### Which biaxial strain in the (001) plane gives Sr2NbRuO6 (I4/m) the wanted volume per atom

We searched for the biaxial strain in the (001) plane that gave Sr2NbRuO6 (I4/m) a volume per atom of 12.484 Å³, within 0.020 Å³. The calculations used PBEsol in VASP. We could run the calculations at -1.5, -0.75, 0, +0.75 and +1.5 % and at no other settings.

First we tried 0 %. That gave 12.360 Å³. We had a value that was too low. The physics was clear: stretching a crystal usually gives it more volume. So +1.5 % came next. Its result was 12.612 Å³.

A straight line through the last two runs reached the target at about +0.74 %. The nearest available setting was +0.75 %. It gave 12.480 Å³. The result was close enough to the target of 12.484 Å³. The search ended after three runs.